This section looks for a formation energy of -1.687 eV/atom, to within 0.070 eV/atom, among 9 crystals that contain tin. The formation energy of each candidate is computed separately with MACE-MPA-0 in MACE 0.3.16.

Earlier calculations give the volume per atom for every candidate, as shown in the following table.

```
candidate	volume per atom (Å³)
ZnSnO3 (Pca2_1)	11.5
Ni3Ag3Sn2 (P-4m2)	15.9
KInSn2O6 (P4/mmm)	13.5
Ge3SnO8 (C2/m)	10.4
Si4Ge4Sn3Pb (Cm)	26.3
ZrSiSnC (Pmn2_1)	16.8
Na2SnBi5 (I4/mmm)	30.1
TiSi2SnC2 (Imm2)	14.9
ZnCuSn2O6 (R3)	11.8
```

Among crystals that contain tin, a larger volume per atom has mostly gone with a higher formation energy in earlier results, and the search uses this as a guide. We start with TiSi2SnC2, which gives 0.137 eV/atom. This is too high, so a crystal with a smaller volume per atom is next: Ge3SnO8, with a volume per atom of 10.4 Å³. It gives -1.762 eV/atom. From a straight line through the two latest results, the target corresponds to a volume per atom of roughly 10.6 Å³. Among the remaining crystals, ZnSnO3 (11.5 Å³) is closest. Its result is -1.644 eV/atom. This crystal satisfies the tolerance and is the one looked for, and the search concludes after three runs.